Our aim is a mean nearest-neighbour distance of 1.8267 Å for CaPdBN (P4/nmm), within 0.0005 Å, by choosing the thickness of a film with (100) faces. We find the right setting through PBEsol calculations done with the unnamed code. Only the following settings can be computed: 5.6, 9.3, 13.1 and 16.8 Å.

We begin at 9.3 Å, which gives 1.8215 Å.

The result falls short of the target, and we do not yet know which way to go. So we try 5.6 Å, where the value is 1.8132 Å.

The direction was wrong, so we go to the other side, to 13.1 Å. There the value is 1.8257 Å.

The last step went the right way but not far enough, so we go further, to 16.8 Å. This gives 1.8270 Å.

The result is within the tolerance of the target value, so no further runs are needed. In total the search took four runs.